This entry determines, by PBE+D3 calculations in CP2K, the share of In replaced by Lu at which GaIn3O6 (R3) attains a volume per atom of 12.65 Å³ within 0.02 Å³. For this question I am restricted to runs at 0, 33.3, 66.7 and 100 %.

At 33.3 % the result is 12.54 Å³.

That is too low, and one run does not show which way to go, so I make a second run at 66.7 %. It gives 12.66 Å³. This is within the tolerance, so I stop here.